**Finding the biaxial strain in the (010) plane that gives YSc2In3N6 (C2/m) a chosen mean nearest-neighbour distance**

The task is to find the biaxial strain in the (010) plane at which YSc2In3N6 (C2/m) has a mean nearest-neighbour distance of 2.278 Å, to within 0.001 Å. The calculations use PET-MAD-S 1.6 in UPET 0.3.1. Only the following settings are available for runs: 0, +0.5, +1 and +1.5 %.

The first run, at 0 %, gives 2.273 Å. Here stretching a crystal usually moves its atoms apart. With the value so far too low, that places the next run at +0.5 %, and the result there is 2.278 Å. That is within the tolerance, and the search is complete.